# Finding the right biaxial strain in the (001) plane for a chosen volume per atom in Si2GeSn (Pmm2)

Calculations with PBEsol, run in GPAW, are used here to find the biaxial strain in the (001) plane that brings the volume per atom of Si2GeSn (Pmm2) to 24.33 Å³ within 0.03 Å³. The search is confined to 0, +0.75, +1.5 and +2.25 %, as these are the only settings at which runs can be made.

To begin with, a calculation at +0.75 % yields 24.14 Å³.

It is well established that stretching a crystal usually gives it more volume. Given that the current value is too low, +2.25 % is the natural next choice, and it yields 24.54 Å³.

A straight line through the last two runs reaches the target at about +1.46 %. The nearest available setting is +1.5 %, which gives 24.34 Å³.

This lands close enough to the target of 24.33 Å³, and the search stops there.